Which share of Ge replaced by Si brings the lattice parameter c of Ge3N4 (P6_3/m) to 2.959 Å, within 0.009 Å? Calculations with PBE, carried out in VASP, settle this. Runs are possible at 0, 33.3, 50, 83.3 and 100 % and at no other setting.

Starting at 0 %, we obtain 3.111 Å. With the first run at the edge of the range and its value too high, one side of the range is closed. The next run is at 50 %. Its value is 3.014 Å. A linear estimate from the last two runs puts the target near 78 %. We run at 83.3 %, the closest available setting, and obtain 2.955 Å. The result falls within the tolerance around the target. The search is complete after three runs.